Calculations with PBE in CP2K are used to determine the biaxial strain in the (001) plane at which the minimum direct gap of ZnCd2WN4 (Pc) equals 1.76 eV, within 0.01 eV. All structures used here had been relaxed beforehand, with r2SCAN. Calculations can be carried out at the following settings only: -1.5, -0.75, 0, +0.75 and +1.5 %.

At -0.75 %, the calculation yields 1.69 eV.
A value below the target is obtained, and a second point is needed to see the trend. At -1.5 %, the result is 1.76 eV.
This is within the tolerance, and the search is ended.